The task was to find which of 15 crystals of space group Cm had a band gap of 1.890 eV, within 0.070 eV. The band gap was calculated with r2SCAN+D4 in the unnamed code for one candidate at a time.

From earlier calculations, the formation energy of every candidate was already known. These values are listed below.

```
candidate       formation energy (eV/atom)
Al2InBi2As                           -0.14
CuAgSi4P6                            -0.21
Zn2AlAgS3O                           -1.17
In6Te2SeS3                           -0.61
Al2GaTl3TeSe5                        -0.53
Cd3Hg3Te3Se2S                        -0.39
AlGaAsP                              -0.58
Al5Ga3As4N4                          -0.31
GaCdCuS3                             -0.76
Cd3Hg3Te3SeS2                        -0.39
Al2InSb2As                           -0.31
AlGa2Cd3Bi3Te3                       -0.25
In6TeSe2S3                           -0.66
Ba4Cu2S3O3                           -1.88
AlIn3O6                              -2.10
```

Earlier results for crystals of space group Cm showed that those with a higher formation energy mostly had a smaller band gap, and this was used to guide the choice of candidates.

The first calculation was for Zn2AlAgS3O, and the result was 1.619 eV. Since the result was below the target, I moved to a lower formation energy and took Ba4Cu2S3O3 (-1.88 eV/atom). This gave 0.251 eV. The result for Ba4Cu2S3O3 moved away from the target, against the rule of thumb, which showed that the formation energy was not all that mattered. The search continued. Because the result was too low, the search turned to a lower formation energy. AlIn3O6, with a formation energy of -2.10 eV/atom, gave 1.843 eV. This was the crystal that was being looked for, so the search ended.